This brief records a search for the biaxial strain in the (001) plane that brings the volume per atom of AlWO4 (Cmmm) to 10.16 Å³, to within 0.02 Å³, using r2SCAN as implemented in VASP. Only the settings -0.75, 0, +0.75 and +1.5 % are accessible to the calculations.

At 0 %, the initial calculation yields 9.94 Å³.
At this stage the result is too low. It is known that stretching a crystal usually gives it more volume. The search therefore moves to +0.75 %, where the value is 10.04 Å³.
On a linear estimate from the last two runs, about +1.65 % is required. The run at +1.5 %, closest to this, gives 10.15 Å³.
The target is thereby reached within the tolerance, which ends the search after a total of three runs.

The table below lists all runs described above, in the order in which they were carried out.

```
strain (%)  volume per atom (Å³)
0                           9.94
0.75                       10.04
1.5                        10.15
```